At which share of Ir replaced by Ni does the Young's modulus of Ir (fcc) come to 225.28 GPa, within 5.00 GPa? This was determined from SevenNet-l3i5 calculations performed in SevenNet 0.13.0. Runs are available at 0, 25, 50, 75 and 100 % and at no other settings.

The search started at 50 %, where the value obtained was 268.34 GPa.
The value is too high, and one point alone does not indicate the direction of the trend. A second run at 25 % gave 298.40 GPa.
A linear estimate based on the last two runs places the target near 86 %. We therefore calculated at 75 %, the closest available setting, and obtained 255.25 GPa.
The last step moved in the right direction but not far enough, so the next calculation was made further on, at 100 %. It gave 227.59 GPa.
The result is within the tolerance, and no further runs were needed. In total the search took four runs.